## A search of films with (001) faces that contain oxygen for a prescribed ionisation energy

One of 10 films with (001) faces that contain oxygen is to be identified whose ionisation energy comes to 5.27 eV, within 0.06 eV. The candidates are calculated in turn with PBEsol in Quantum ESPRESSO. Values of the mean nearest-neighbour distance are available for every candidate from prior calculations. They are given in the table.

```
candidate      crystal structure    film  mean nearest-neighbour distance (Å)
ZrO2(001)               P4_2/mnm   8.1 Å                               2.0043
Bi2O3(001)                  Pccn   8.4 Å                               2.1080
NaLiV2O6(001)               C2/c  10.7 Å                               1.7808
HfO2(001)                 rutile   8.0 Å                               1.9943
MgGeO3(001)                 Pnma   7.4 Å                               1.8998
SrZrO3(001)                 Pnma  11.5 Å                               2.1122
Sc2SnO5(001)                Cmcm  10.4 Å                               1.9879
MgSiO3(001)                 C2/c   7.4 Å                               1.6952
Sr2PdO3(001)                Immm  12.7 Å                               2.1679
MgO(001)               rock salt  10.5 Å                               2.1006
```

For films with (001) faces that contain oxygen, previous calculations indicate that the ionisation energy is mostly lower where the mean nearest-neighbour distance is larger. The candidates are selected on this basis. The search begins with NaLiV2O6(001). Its ionisation energy is 7.44 eV. The result exceeds the target. The next candidate is therefore MgO(001), whose mean nearest-neighbour distance is larger at 2.1006 Å. Its result is 5.27 eV. This is the crystal that was looked for, and the search stops here.